The task is to find the strain along [0001] under uniaxial stress at which CoPdO2 (R-3m) has a uniaxial stress of 9.39 GPa, allowing a deviation of 1.00 GPa. To do so, we perform calculations with PBEsol+U in the unnamed plane-wave code. Only the settings -2, -1, +1 and +2 % are available for the calculations.

Our starting point is +1 %, which gives 5.15 GPa.

The value so far is too low. We know that more stretching needs more tensile stress, so the next setting to try is +2 %. It gives 10.07 GPa. This lies within the tolerance, and we stop the search at this point.